The task is to find the biaxial strain in the (100) plane that brings the maximum atomic spin moment of VSnSe2S2 (Pm) to 1.242 μB within 0.004 μB. I use r2SCAN+rVV10 in VASP for each run. The structures used here had already been relaxed with rev-vdW-DF2. Only the following settings can be computed: 0, +1.5, +3 and +4.5 %.

Starting at 0 %, I get 1.211 μB. I began with the setting at the end of the range. The value there is too low, so the remaining candidates all lie on one side, and I continue with +3 %, which gives 1.245 μB.

The result lies within the tolerance, and I end the search. Interpolation between the runs places exactly 1.242 μB near +2.74 %.